The task is to determine the biaxial strain in the (001) plane that brings the in-plane stress of AlNi6Pd (P4/mmm) to -1.9 GPa, allowing a deviation of 0.4 GPa. Each run is a PBEsol calculation in Quantum ESPRESSO. Consider only -1.6, -0.8, +0.8 and +1.6 %, since runs at any other setting are not possible here.

A first calculation at -1.6 % gives -4.0 GPa. The current result is too low. It is known that more stretching needs more tensile stress. The search therefore moves to +0.8 %, which gives 1.7 GPa. A linear estimate based on the last two runs gives about -0.72 %. At -0.8 %, the nearest available setting, the result is -1.8 GPa. The result is within the tolerance of the target value, so no further run is needed. The search took three runs.